Sifting through crystals that contain zirconium in pursuit of a given Young's modulus

The task is to find, among 11 crystals that contain zirconium, one with a Young's modulus of 180.97 GPa, give or take 4.00 GPa. Candidates are calculated one by one with SevenNet-l3i5 in SevenNet. The table that follows sets out the volume per atom for each candidate, taken from earlier calculations.

| candidate | structure | volume per atom (Å³) |
|---|---|---|
| ZrMoN2 | R-3m | 11.429 |
| LuYZrTa | Pmm2 | 24.812 |
| Zr2Cr2ReW | C2/m | 16.829 |
| Zr5AlSiC3 | R3m | 16.211 |
| Zr3P4 | I-43d | 17.599 |
| Zr3HfZn4O12 | R3 | 12.114 |
| ZrTi2N | Cmmm | 15.271 |
| ZrSnPb2O6 | R3m | 14.821 |
| ZrTeO4 | Cmmm | 14.034 |
| Zr3Cu2Pd2Si2 | Amm2 | 16.385 |
| ZrMoN2 | P-6m2 | 11.333 |

For crystals that contain zirconium, past results indicate that the volume per atom and the Young's modulus tend to move in opposite directions. A larger volume per atom therefore points to a lower Young's modulus, which informs the next choice.

Beginning with ZrTi2N, we obtain a Young's modulus of 118.03 GPa. Too low, so we turn to a smaller volume per atom, choosing ZrMoN2 (P-6m2) (11.333 Å³), which gives 260.14 GPa. A straight line through the last two points suggests a volume per atom near 13.527 Å³. Of those left, ZrTeO4 (14.034 Å³) comes closest, and yields 167.65 GPa. That is too low, so the next candidate should have a smaller volume per atom: Zr3HfZn4O12, with 12.114 Å³. It gives 161.85 GPa. The result for Zr3HfZn4O12 moved away from the target, against the rule of thumb, so the volume per atom is not all that counts. The search goes on. Since the value is below the target, a crystal with a smaller volume per atom comes next. ZrMoN2 (R-3m), whose volume per atom is 11.429 Å³, yields 178.30 GPa. With that result, the search has found its crystal, after five runs.